In this example we have 12 films with (010) faces that contain arsenic and want to find one whose minimum direct gap is 0.412 eV, within 0.060 eV. The minimum direct gap is calculated for one candidate at a time, using PBEsol in GPAW 26.7.0.

For each candidate we also know the mean nearest-neighbour distance from previous calculations. These values are collected in the following table.

```
candidate         crystal structure    film  mean nearest-neighbour distance (Å)
Al5InAs6(010)                    Cm   6.1 Å                               2.4661
Al2Ga3As5(010)                   Cm   8.1 Å                               2.4454
Ga4SbAs3(010)                    Cm   4.1 Å                               2.4354
Al6As5P(010)                     Cm  12.0 Å                               2.4134
Al2In3As2P3(010)                 Cm   4.1 Å                               2.3935
RbYCdAs2(010)                Cmc2_1  15.0 Å                               2.8158
Al2In3SbAs4(010)                 Cm   6.4 Å                               2.5448
GaAlAs2(010)                 Pmc2_1  20.8 Å                               2.4443
AlGa2As3(010)                Cmc2_1   3.5 Å                               2.4185
GaIn3Sb2As2(010)                 Cm   8.8 Å                               2.5902
AlB3As2P2(010)                   Cm   6.8 Å                               2.0258
In6AsP5(010)                     Cm   6.3 Å                               2.5342
```

We can let earlier results guide the search. Among films with (010) faces that contain arsenic, those with a larger mean nearest-neighbour distance have mostly shown a smaller minimum direct gap.

The first candidate is Al2Ga3As5(010), and the calculation gives a minimum direct gap of 1.210 eV. The result is too high. Following our rule, we turn to RbYCdAs2(010), which has a larger mean nearest-neighbour distance of 2.8158 Å, and obtain 0.384 eV. That is close enough to 0.412 eV, which makes this crystal the one we wanted. We needed two runs to find it.